This search determines the share of Bi replaced by As that brings the film height of Bi3SbTe3Se3 (single layer) to 7.058 Å, within 0.020 Å. Calculations use PBEsol and are performed in VASP. Runs are available only at the following settings: 0, 33.3, 66.7 and 100 %.

Starting at 100 %, the result is 6.993 Å. The first run used a setting at one end of the available range and gave a value below the target. Only settings on one side remain. The next run uses 66.7 % and gives 7.059 Å. This is within the tolerance, and the search ends. Between the calculated points, 7.058 Å would be reached near 67.2 %, as obtained by interpolation.